For ZnTe (P6_422), the lattice parameter a should come to 4.3823 Å, within 0.0200 Å, and the task is to find the share of Zn replaced by Hg that does this. Calculations are made with PBEsol in the unnamed code. For reference, the settings that can be run are 0, 33.3, 66.7, 83.3 and 100 %. Values in between cannot be computed directly.

The run at 83.3 % comes out at 4.5327 Å.

The value is too high, but one point does not show the direction. I try 100 % next, which gives 4.5710 Å.

A linear estimate from the last two points puts the target near 18 %. I run at 33.3 %, the closest setting, and get 4.3733 Å.

With this result inside the tolerance, the search is complete after three runs.